At which biaxial strain in the (001) plane does the volume per atom of Ti2V2CN (C2/m) reach 11.147 Å³, within 0.010 Å³? To answer this I ran calculations with GFN1-xTB in tblite. As it stands, we can compute results at -0.5, 0, +0.5 and +1 % and at no other settings.

I began at 0 %, which gave 11.079 Å³. With the result too low, I relied on the fact that stretching a crystal usually gives it more volume. That points towards +1 %, which gave 11.216 Å³. A linear estimate from the last two runs places the target at about +0.50 %. I ran the nearest available setting, +0.5 %, and obtained 11.146 Å³. As this is within the tolerance, no further runs were needed. The search took three runs in total.